Locating a desired formation energy among crystals of space group P-4m2 that contain nickel

Using PBE in Quantum ESPRESSO, the formation energy was computed candidate by candidate to find, among 9 crystals of space group P-4m2 that contain nickel, one at −0.0452 eV/atom within 0.0100 eV/atom. The volume per atom of each candidate, known from earlier calculations, is listed below.

```
candidate    volume per atom (Å³)
NiPd2RuGe2                 14.735
Fe2Co3Ni3                  11.076
LiMg2In2Ni3                15.375
MnCoNi3Pd3                 13.089
Hf2NiPtGe2                 18.343
Fe2Ni3Pt3                  13.171
Li3Mg2In2Ni                17.320
MnCo4Ni3                   11.130
Mn2Ni3Pd3                  13.311
```

The selection relied on a trend observed earlier for crystals of space group P-4m2 that contain nickel: where the volume per atom was larger, the formation energy was mostly lower. We began with Hf2NiPtGe2, which gave −0.8347 eV/atom. To raise the result, we selected Fe2Co3Ni3, whose volume per atom of 11.076 Å³ was smaller, and obtained −0.0517 eV/atom. This crystal was therefore identified as the one sought, and the search ended after two runs.